**Search among crystals of space group I-42m that contain oxygen for a crystal with the wanted mean nearest-neighbour distance**

We are looking for a crystal with a mean nearest-neighbour distance of 2.026 Å, give or take 0.010 Å, among 15 crystals of space group I-42m that contain oxygen. Each candidate is calculated in turn with MACE-MPA-0+D3(BJ), using MACE 0.3.16.

The mean atomic mass is available for all the candidates, as follows.

<table>
<tr><th>candidate</th><th>mean atomic mass (u)</th></tr>
<tr><td>KYTi2O6</td><td>31.97</td></tr>
<tr><td>Hf2TiSnO8</td><td>54.30</td></tr>
<tr><td>BaSrZr2O6</td><td>50.34</td></tr>
<tr><td>Na3VO4</td><td>22.99</td></tr>
<tr><td>BaZrAl2O6</td><td>37.85</td></tr>
<tr><td>KLaHf2O6</td><td>63.10</td></tr>
<tr><td>LaYSc2O6</td><td>41.37</td></tr>
<tr><td>LuYIn2O6</td><td>58.95</td></tr>
<tr><td>VAg3O4</td><td>54.82</td></tr>
<tr><td>BaHfAl2O6</td><td>46.58</td></tr>
<tr><td>Ba6SiSnO10</td><td>62.82</td></tr>
<tr><td>KTi2BiO6</td><td>43.98</td></tr>
<tr><td>ZrSn3O8</td><td>47.95</td></tr>
<tr><td>SrZrAl2O6</td><td>32.88</td></tr>
<tr><td>KYPb2O6</td><td>63.84</td></tr>
</table>

For crystals of space group I-42m that contain oxygen, earlier data show a larger mean nearest-neighbour distance mostly accompanying a higher mean atomic mass. That trend informs which candidate comes next. Starting with SrZrAl2O6: 1.986 Å. Since that is too low, BaZrAl2O6 is run next for its higher mean atomic mass (37.85 u). It gives 2.031 Å. This crystal is the one sought, and the search ends.